Among 14 crystals that contain bromine, we look for one with a band gap of 0.9 eV, to within 0.2 eV. Each candidate is calculated in turn with PBEsol, using VASP 6.6.1.

Earlier calculations give the formation energy of each candidate, as listed below.

| candidate | formation energy (eV/atom) |
|---|---|
| CsAgPb2Br6 (P4/mmm) | -0.85 |
| LaBr3 (P6_3/m) | -2.21 |
| Na8Tl2Br2Cl7F (Pm) | -1.69 |
| RbCdBr3 (P6_3/mmc) | -1.35 |
| K10BrN3 (P-6m2) | 0.16 |
| CaZnAsBr (R3m) | -0.59 |
| K2PtIBr3 (Amm2) | -1.19 |
| BaFe2P2Br2 (C2/m) | -0.56 |
| RbCdBr3 (P6_3mc) | -1.35 |
| GaAuBrN (R3m) | 0.15 |
| Cs2NaLaBr4Cl2 (I4/mmm) | -2.05 |
| Na4TlBrCl4 (R-3m) | -1.62 |
| Cs3Br2Cl (P-3m1) | -1.92 |
| CsAg2IBrCl (Pmmn) | -0.90 |

Earlier results for crystals that contain bromine show that those with a higher formation energy mostly have a smaller band gap, and this guides the choice. The search begins with GaAuBrN, whose band gap turns out to be 0.0 eV. We are below the target, so we move to a lower formation energy and take BaFe2P2Br2 (-0.56 eV/atom). The result is 0.0 eV. Since the value is too low, we pick a candidate with a lower formation energy. That is CsAg2IBrCl, at -0.90 eV/atom, which yields 2.1 eV. From a linear estimate based on the last two results, the target lies at a formation energy of about -0.71 eV/atom. The nearest remaining candidate, CaZnAsBr with -0.59 eV/atom, gives 0.0 eV. If we draw a straight line through the last two results, the target falls at a formation energy of roughly -0.72 eV/atom. The closest candidate left is CsAgPb2Br6, at -0.85 eV/atom, which yields 0.8 eV. The search is complete after five runs, since this crystal meets the requirement.